For Li2O (antifluorite), the question is which share of Li replaced by Na gives a band gap of 1.899 eV, within 0.040 eV. Calculations with PBE, run in ABINIT 10.8.3, are used to answer it. Keep in mind that runs exist only for 0, 62.5, 87.5 and 100 %, so the answer must be one of these settings.

We begin at 100 %, where the calculation gives 1.811 eV.

Run one used an extreme setting and fell short of the target. With only one direction left to try, 62.5 % came next and gave 2.538 eV.

Since the target falls between the values at 62.5 % and 100 %, we try 87.5 %, which lies between them, and obtain 2.012 eV.

Here the target falls in a gap. The results for the neighbouring settings 87.5 % and 100 % lie on either side of 1.899 eV, and neither is within the tolerance. The nearest is 100 %, which gives 1.811 eV. A linear estimate between the two places the target at roughly 95 %.